To locate the pressure that brings the volume per atom of Li2Mn3GaO8 (R-3m) to 8.92 Å³ (tolerance 0.04 Å³), we carried out a series of PBEsol calculations with VASP 6.6.1. Calculations are available only at the following settings: 0, 4, 8, 12 and 16 GPa.

The search started at 4 GPa with a result of 9.33 Å³. Because pressure lowers the volume per atom, a value that is too high indicates on which side the target lies. The next run was therefore made at 12 GPa and yielded 8.92 Å³. This agrees with the target of 8.92 Å³ within the tolerance, and the search ends after two runs.